Question: at which biaxial strain in the (0001) plane does the in-plane stress of RbC8 (P6/mmm) reach 11.74 GPa, within 1.00 GPa? I answer it with PBE+D3 calculations in CP2K. The settings available to me are -2, -1, +1 and +2 %, and no others.

First run at -1 %: -6.76 GPa. The value so far is too low. Since more stretching needs more tensile stress, I moved to +2 %, which gives 11.78 GPa. That is within the tolerance, so I stop here after two runs. Interpolated between the runs, the value would be exactly 11.74 GPa at roughly +1.99 %.